### Searching among crystals of three elements for a chosen volume per atom

The aim is to find which of 10 crystals of three elements has a volume per atom of 18.3 Å³, within 0.8 Å³. The volume per atom is calculated with PBE in CP2K 2026.2, one candidate at a time. Each candidate's mean atomic mass, which is already available, is given in the table below.

```
candidate  structure  mean atomic mass (u)
SnPbBi2         P3m1                185.97
Al2InN3        I-4m2                 35.13
LiTaS2      P6_3/mmc                 63.00
Ga4Sb3As         R3m                 89.89
TiRh2W        P4/mmm                109.38
LaRu2Si2      I4/mmm                 79.44
Pd6Si2Ge         P-6                 85.26
NaInTe2       I4/mcm                 98.25
Ga3Sb2P       I4/mmm                 80.61
Si4GeC3           Cm                 27.63
```

Earlier results for crystals of three elements show that those with a higher mean atomic mass mostly have a larger volume per atom. This trend guides the choice of the next candidate. The search starts with Ga3Sb2P. Its calculated volume per atom is 22.7 Å³. As the result exceeds the target, we turn to a crystal with a lower mean atomic mass, namely LiTaS2 (63.00 u), which yields 18.8 Å³. This crystal meets the requirement, and the search is complete after two runs.